At which biaxial strain in the (001) plane does the band gap of Si5Sn (Imm2) come to 0.648 eV, within 0.020 eV? This was answered with mBJ calculations in VASP 6.6.1. All structures were taken from prior relaxations with PBEsol. Runs were possible only at -3, -2, -1 and 0 %.

At 0 %, the first run gave 0.884 eV.

Since the opening run sat at the edge of the available settings and came out too high, only one direction was left to search. -2 % followed and returned 0.644 eV.

The result fell inside the tolerance, so no further runs were made. The search took two runs.